## Finding the biaxial strain in the (001) plane at which Si2GeO6 (C2) reaches a target minimum direct gap

For Si2GeO6 (C2), the biaxial strain in the (001) plane is sought at which the minimum direct gap comes to 4.514 eV, with a tolerance of 0.004 eV. Each run is a PBE calculation in VASP. Calculations are available only at 0, +1, +2 and +3 %.

The search starts at 0 %, where the result is 4.538 eV.

A value that is too high at the extreme setting of the range leaves only one direction open. The search continued with +2 % and obtained 4.489 eV.

A straight line through the previous two results crosses the target at about +1.0 %. Taking the nearest available setting, +1 %, yields 4.517 eV.

This satisfies the tolerance around the target 4.514 eV, and the search concludes after three runs.